Among 9 crystals that contain sodium, one with a mean nearest-neighbour distance of 2.82 Å, within 0.02 Å, is sought. Calculations with PBEsol in SIESTA are run one candidate at a time.

The candidates and their known mean atomic masses are listed below.

| candidate | mean atomic mass (u) |
|---|---|
| Cs3NaF4 (Pm-3m) | 62 |
| Na4LiH5 (I4/mmm) | 10 |
| Na5LiS3 (Imm2) | 24 |
| NaIn2 (cubic Laves) | 84 |
| Na3BiSe4 (I-43m) | 74 |
| NaBiSe2 (R-3m) | 97 |
| NaNbSe3 (R3c) | 71 |
| NaSbTeSe (P2/m) | 88 |
| BaNa4S2Br2 (P4/mmm) | 50 |

For crystals that contain sodium, earlier results link the mean atomic mass and the mean nearest-neighbour distance. A higher mean atomic mass mostly means a larger mean nearest-neighbour distance. The choice of candidates follows this rule.

First, Cs3NaF4 is calculated. The result is 2.88 Å.

The value exceeds the target. Na5LiS3, whose mean atomic mass is lower at 24 u, is calculated next. It gives 2.71 Å.

By a linear estimate, the target needs a mean atomic mass of about 49 u. Among the remaining crystals, BaNa4S2Br2 is closest at 50 u. Its result is 2.81 Å.

This is the crystal we were looking for. No more candidates are needed.